The task was to find, among 13 crystals that contain oxygen, one whose elastic constant C44 was 24.56 GPa within 4.00 GPa. Candidates were calculated one at a time with SevenNet-l3i5 in SevenNet 0.13.0.

Values of formation energy for all candidates were already available from earlier calculations:

```
candidate                  formation energy (eV/atom)
La2ScAlO6 (P4/mmm)                              -3.31
BaSiO3 (cubic perovskite)                       -2.43
Y2AlGaO6 (P-6m2)                                -2.96
Sr4CaO5 (I4/m)                                  -2.76
Sr2NbGaO6 (P4/mmm)                              -2.61
Mg2Ga3InO8 (R-3m)                               -2.04
TaNbAg2O6 (R3)                                  -1.87
Sr2SnPbO6 (P4/mmm)                              -1.88
Rb3K3Au2O2 (P-4m2)                              -0.74
Mg2ZnCdO4 (P4mm)                                -1.86
Na2LiBiO4 (P-6m2)                               -1.11
TaO2 (Pa-3)                                     -2.35
SrAl2Ge2O8 (P-3)                                -2.47
```

We relied on a trend seen earlier for crystals that contain oxygen, where those with a higher formation energy mostly had a lower elastic constant C44.

1. The elastic constant C44 of Y2AlGaO6, the first candidate, was 110.32 GPa.
2. Since the result was too high, we chose Mg2ZnCdO4, with a higher formation energy of -1.86 eV/atom. It gave 58.38 GPa.
3. From a straight line through the two latest results, the target lay near a formation energy of -1.14 eV/atom. We took Na2LiBiO4, at -1.11 eV/atom, and obtained 22.99 GPa.

That matched the target of 24.56 GPa, so the search stopped after three runs.